To find the share of Ge replaced by Sn that gives SiGe3O8 (P2/m) a mean nearest-neighbour distance of 1.857 Å within 0.005 Å, I ran PBE calculations in VASP. The setup allows runs at 0, 33.3, 66.7 and 100 % and at no other settings.

At 33.3 %, the first run gives 1.882 Å.

This is above the target, and the direction is not yet known. A second run at 100 % gives 1.959 Å.

From a straight line through the last two points, the target falls at about 12 %. At 0 %, the nearest setting, the result is 1.854 Å.

This lies within the tolerance of the target, which ends the search.

For reference, the full list of runs, oldest first:

| share replaced (%) | mean nearest-neighbour distance (Å) |
|---|---|
| 33.3 | 1.882 |
| 100 | 1.959 |
| 0 | 1.854 |